# Target density for Cr3Ge (Cu3Au type): search over biaxial strain in the (111) plane

Calculations with MACE-MPA-0 in MACE are used to determine the biaxial strain in the (111) plane at which the density of Cr3Ge (Cu3Au type) equals 7.887 g/cm³, within 0.010 g/cm³. Runs can be performed at -2.25, -1.5, -0.75 and 0 %, and at no other setting.

A first calculation at 0 % gives 7.700 g/cm³.

It is known that stretching a crystal usually lowers its density. As the value was too low, the search moved to -0.75 %, and the result was 7.766 g/cm³.

A straight line through the last two runs reaches the target at about -2.12 %. The nearest available setting is -2.25 %, which gives 7.894 g/cm³.

This lies within the tolerance of the target value, and the search ends here.